## Candidates among crystals that contain indium for a wanted elastic constant C44

The target was an elastic constant C44 of 25 GPa, within 4 GPa. The candidates were 12 crystals that contain indium. I calculated one at a time, with PET-MAD-S 1.6 in UPET.

Earlier calculations give the mean nearest-neighbour distance for each candidate:

| candidate | structure | mean nearest-neighbour distance (Å) |
|---|---|---|
| Ga2InP3 | P3m1 | 2.387 |
| SrIn2 | P6/mmm | 3.088 |
| InSb | rock salt | 3.039 |
| InB3P4 | P-43m | 2.103 |
| LiIn2Cu | F-43m | 2.878 |
| KInBr2 | P-3m1 | 3.306 |
| KIn2TlC2 | P-6m2 | 2.570 |
| InAlN2 | R3m | 1.952 |
| YScInN3 | I4mm | 2.257 |
| YInN2 | P4/mmm | 2.394 |
| InAg9SnBi | P3m1 | 2.962 |
| Ga3InSb2As2 | P3m1 | 2.562 |

The choice follows a trend seen for crystals that contain indium: where the mean nearest-neighbour distance is larger, the elastic constant C44 is mostly lower.

The first candidate was InAlN2. Its elastic constant C44 came out at 68 GPa. The result was above the target. So I went to a larger mean nearest-neighbour distance and chose YInN2 (2.394 Å). That gave 105 GPa. That didn't follow the rule. The result for YInN2 moved away from the target, so more than mean nearest-neighbour distance matters here. I kept going. Since the result exceeds the target, the next candidate has a larger mean nearest-neighbour distance. This is KInBr2 (3.306 Å), which gives 11 GPa. Drawing a straight line through the last two points gives a mean nearest-neighbour distance of roughly 3.170 Å. SrIn2, at 3.088 Å, is the nearest one left. It gave 25 GPa. This one fits, so I stopped here.